For Ge5Se6S4 (P-3m1), we look for the biaxial strain in the (0001) plane that gives a density of states near the Fermi level of 0.281 states/eV per atom within 0.005 states/eV per atom, using vdW-DF-C09 calculations in SIESTA. Runs are possible only at 0, +1.2, +2.4 and +3.6 %, and the search therefore stays within this set.

The first run, at 0 %, gives 0.255 states/eV per atom. The value from the first run is too low. That run used an extreme setting, so the search moves to the one side left open and tries +2.4 %. The result is 0.297 states/eV per atom. From a linear estimate through the last two points, the target lies at about +1.5 %. At the nearest setting, +1.2 %, we find 0.271 states/eV per atom. The target of 0.281 states/eV per atom lies between the results for the neighbouring settings +1.2 % and +2.4 %, but neither result falls within the tolerance. The closest is +1.2 % with 0.271 states/eV per atom. A straight line between the two results reaches the target at about +1.7 %.